On the pressure required for a target maximum zone-centre phonon frequency without LO shift in CuAu2Sn (Heusler)

At which pressure the maximum zone-centre phonon frequency without LO shift of CuAu2Sn (Heusler) reaches 131 cm⁻¹, within 1 cm⁻¹, is determined below by a series of PET-OMat-S calculations in UPET 0.3.1. The available runs are restricted to the settings 0, 2, 4 and 6 GPa.

The first run, at 0 GPa, gives 113 cm⁻¹. Because the initial run was made at the extreme setting and its value was too low, the search could continue in one direction only. At 2 GPa the value is 121 cm⁻¹.

A straight line through the last two runs reaches the target at about 4.5 GPa. The nearest available setting is 4 GPa, which gives 127 cm⁻¹. Drawing a straight line through the two most recent results gives about 5.3 GPa for the target. The run at 6 GPa, the nearest available setting, gives 134 cm⁻¹. Neither 4 GPa nor 6 GPa, which are neighbours among the available settings, gives a result within the tolerance, although the target of 131 cm⁻¹ lies between them. The nearest is 6 GPa with 134 cm⁻¹. Interpolating linearly, the target would be reached at about 5.1 GPa.

For reference, the complete sequence of runs is tabulated below.

| pressure (GPa) | max. phonon at Γ, no LO shift (cm⁻¹) |
|---|---|
| 0 | 113 |
| 2 | 121 |
| 4 | 127 |
| 6 | 134 |